Which share of Pt replaced by Ni gives PtAs2 (Pa-3) a formation energy of -0.298 eV/atom, within 0.010 eV/atom? Runs with PBEsol in the unnamed plane-wave code are carried out until this is settled. The setup permits calculations at 0, 25, 50, 75 and 100 %, and no other values can be chosen.

The first run, at 0 %, gives -0.549 eV/atom. An extreme setting was tried first. Its result falls short of the target, which leaves settings on one side only. Next: 50 %, with -0.405 eV/atom. The last step went in the right direction but not far enough, so the next run is made further on, at 75 %. It gives -0.345 eV/atom. A straight line through the last two runs reaches the target at about 95 %. The nearest available setting is 100 %, which gives -0.294 eV/atom. With this value the target of -0.298 eV/atom is met within the tolerance, and the search is finished.